The biaxial strain in its plane is varied until the film height of Mn2AsPS6 (single layer) lies within 0.010 Å of 2.977 Å. The film height is obtained with r2SCAN in VASP. Only the settings 0, +1.5, +3 and +6 % are available for calculation.

A first calculation at 0 % gives 3.062 Å.

At the starting setting, which lies at one end of the range, the value came out too high. All remaining candidates lie on one side of this setting. Of these, +3 % was run next. Its result is 3.002 Å.

The target has not yet been reached in this direction. The next run is at +6 % and gives 2.945 Å.

The search stops at the neighbouring settings +3 % and +6 %. The target of 2.977 Å lies between the two results. Neither of them is within the tolerance. We report +3 % as the closest, with 3.002 Å. A straight-line estimate between the two gives about +4.3 %.

The runs described above are summarized below in the order in which they were performed.

```
strain (%)  height (Å)
0                3.062
3                3.002
6                2.945
```